This search seeks the strain along [100] under uniaxial stress for which the density of ZrHf2TiO8 (I-42m) equals 8.059 g/cm³ within 0.005 g/cm³. All runs are PET-OMAD-S calculations in UPET. Only the settings -1.6, -0.8, 0, +0.8 and +1.6 % are available for calculation.

At 0 %, the first run yields 8.025 g/cm³. The search has so far given a value that is too low. We used the fact that stretching a crystal usually lowers its density to choose the next setting. That setting is -1.6 %. The result is 8.069 g/cm³. The target is bracketed by the runs at -1.6 % and 0 %. The run at -0.8 % yields 8.046 g/cm³. The settings -1.6 % and -0.8 % are neighbours among those available. The target of 8.059 g/cm³ lies between their results. Neither result is within the tolerance. The closer one comes from -1.6 %, with 8.069 g/cm³. A straight line between the two results reaches the target at about -1.25 %.